The minimum direct gap of Na3ICl2 (P-3m1) as a function of the biaxial strain in the (0001) plane

A search was made for the biaxial strain in the (0001) plane at which the minimum direct gap of Na3ICl2 (P-3m1) equals 3.68 eV to within 0.01 eV, using MS2 as implemented in GPAW 26.7.0. The atomic positions and cell shapes had been optimized beforehand with PBE. Calculations are available only at 0, +0.8, +1.6 and +2.4 %, so the search is confined to these settings.

At +2.4 %, the initial run yields 3.72 eV. With the first run placed at one end of the range of settings and its result too high, the remaining candidates all lay on one side, and the following run, at +0.8 %, gave 3.64 eV. Drawing a straight line through the last two points suggests a setting of about +1.60 %. The calculation at +1.6 %, the nearest possible value, gives 3.68 eV. This is close enough to the target of 3.68 eV, and the search ended after three runs.